We want a crystal with a mean nearest-neighbour distance of 1.7446 Å, within 0.0300 Å, from a list of 12 crystals that contain aluminium. Method: PBE, program: GPAW 26.7.0, one candidate per run. We already have the mean atomic mass for all candidates, listed here:

```
candidate	mean atomic mass (u)
Al3BiAs2O12 (C2)	35.10
Ti2AlAg (P4/mmm)	57.65
Al3GaCo4 (Im-3m)	48.30
TaMn4Al8 (I4/mmm)	47.43
AlGa3H12 (R-3m)	15.52
Sc2AlN3 (P-3m1)	26.49
ZrAl2PbO6 (R32)	44.84
Al6Co3AgPt2 (P-3m1)	69.73
YAlN2 (P4/mmm)	35.98
Al2Ga2InAs5 (Cm)	68.28
AlRh (NiAs type)	64.95
Al3AsP2 (Cmc2_1)	36.30
```

Earlier work on crystals that contain aluminium suggests a rule of thumb: where the mean atomic mass is higher, the mean nearest-neighbour distance is mostly larger too. We follow it here. First candidate: AlRh, with a mean nearest-neighbour distance of 2.5855 Å. The last result is above the target, so the search moves to a lower mean atomic mass. Sc2AlN3, with 26.49 u, gives 2.1713 Å. Since the value exceeds the target, the next candidate is AlGa3H12, whose mean atomic mass is lower at 15.52 u. Its result is 1.7546 Å. This one fits 1.7446 Å within the tolerance, so the search ends here after three runs.